The aim was to find which of 16 crystals that contain sodium has a band gap of 2.085 eV, within 0.100 eV. Candidates were calculated one after another using PBE+D3 in CP2K.

Each candidate is listed below with its known mean atomic mass.

```
candidate   structure  mean atomic mass (u)
NaAu2          P6/mmm                138.98
NaBiSe2          R-3m                 97.48
Na3HI2         P4/mmm                 53.96
NaTlSb2Se4       C2/m                 98.35
Na2AuAs          Cmcm                 79.47
NaAlS2       I4_1/amd                 28.52
NaTlSb2Te4       C2/m                122.66
RbNa3F4         Pm-3m                 28.80
NaBiS2       I4_1/amd                 74.02
NaBiSe2        P4/mmm                 97.48
NaLi2AgS2       P-4m2                 34.81
K2NaAlAs2        Ibam                 46.34
NaSb        NiAs type                 72.38
NaAlHg2As2       Ibam                100.17
Na2CuAgI4       P-42m                 90.62
NaLaS2       I4_1/amd                 56.51
```

In earlier results for crystals that contain sodium, crystals whose mean atomic mass is higher mostly have a smaller band gap. We rely on this trend when selecting candidates.

The first calculation, for NaBiSe2 (P4/mmm), gave 0.000 eV.

The value was too low. The next candidate, K2NaAlAs2, has a lower mean atomic mass of 46.34 u, and it gave 1.237 eV.

To raise the result, the next candidate needed a lower mean atomic mass. NaAlS2, with 28.52 u, gave 2.109 eV.

It is therefore the crystal that was looked for. The search required three runs.